Screening of crystals that contain chromium for a chosen formation energy

Which of 10 crystals that contain chromium comes to a formation energy of -1.72 eV/atom, within 0.09 eV/atom? Calculations with PBEsol in VASP 6.6.1, made one candidate at a time, answer this. For all candidates the mean atomic mass is known beforehand, as shown here.

| candidate | structure | mean atomic mass (u) |
|---|---|---|
| HfTi3CrN5 | I4mm | 44.4 |
| MgCr2O4 | spinel | 27.5 |
| Cr2CuO4 | spinel | 33.1 |
| ZnCrFeNi | P4mm | 58.0 |
| Cr2Mo5 | Fmmm | 83.4 |
| Cr2AlGaO6 | R3 | 29.7 |
| CaY2CrO6 | R-3 | 36.6 |
| VCrB2 | Amm2 | 31.1 |
| MgCr4CoO8 | F-43m | 29.9 |
| ZrCrCN | Cm | 42.3 |

In earlier results for crystals that contain chromium, those with a higher mean atomic mass mostly had a higher formation energy. I relied on this when choosing the next candidate.

A first calculation for ZnCrFeNi gave 0.26 eV/atom.

As the result was above the target, the next candidate needed a lower mean atomic mass. MgCr2O4, with 27.5 u, gave -2.26 eV/atom.

A straight line through the last two results put the target at a mean atomic mass of about 34.0 u. Of the remaining candidates, Cr2CuO4 came nearest (33.1 u) and gave -1.67 eV/atom.

Its value matches the target of -1.72 eV/atom within the tolerance, so this is the crystal I was looking for.